How the biaxial strain in the (0001) plane changes the volume per atom of AlGaIn6N8 (P3m1)

We want the volume per atom of AlGaIn6N8 (P3m1) to equal 14.29 Å³, within 0.03 Å³. The setting we vary is the biaxial strain in the (0001) plane. Each run is an r2SCAN calculation in VASP 6.6.1. Keep in mind that only a few settings are available. They are -1.2, 0, +1.2 and +2.4 %.

The first run is at -1.2 %. It gives 14.08 Å³. The current value is too low. Here the physics helps, since stretching a crystal usually gives it more volume. The next setting is therefore +1.2 %. It gives 14.53 Å³. The last two runs define a straight line. That line hits the target near -0.1 %. We run at 0 %, the nearest setting, and obtain 14.31 Å³. This result is within the tolerance. No more runs are needed.